Objective: one of 13 crystals of space group I-4m2 that contain germanium with a volume per atom of 23.1 Å³, to within 0.6 Å³. Method: SevenNet-l3i5 in SevenNet 0.13.0, one candidate per run. Prior values of mean atomic mass for every candidate are given in the table below.

| candidate | mean atomic mass (u) |
|---|---|
| Zr2SiGeO8 | 34.26 |
| HfSi2GeO8 | 36.27 |
| ZrHfGe2O8 | 45.25 |
| LaTaGe2O8 | 49.43 |
| Si2Ge3Pb | 80.21 |
| GaGeSbS4 | 56.05 |
| NiPtGe | 108.80 |
| LaSiGe | 79.88 |
| Si9Ge | 32.54 |
| GeBi2Te2Se2 | 129.10 |
| ScGeSbS4 | 52.51 |
| Hf2SiGeO8 | 48.81 |
| GaGeBiSe4 | 95.32 |

Previous results for crystals of space group I-4m2 that contain germanium establish a tendency for the volume per atom to be larger where the mean atomic mass is higher. The search makes use of this. Initial candidate: ZrHfGe2O8, with 12.0 Å³. The value falls short of the target. GaGeBiSe4, whose mean atomic mass is higher at 95.32 u, is calculated next. It gives 25.5 Å³. The last two points, taken as linear, give a mean atomic mass of about 86.42 u for the target. The nearest remaining candidate, Si2Ge3Pb with 80.21 u, gives 25.3 Å³. Since the result is too high, the next candidate has a lower mean atomic mass. LaSiGe, with 79.88 u, gives 23.1 Å³. As this result lies within tolerance of the target value, this crystal is the one sought.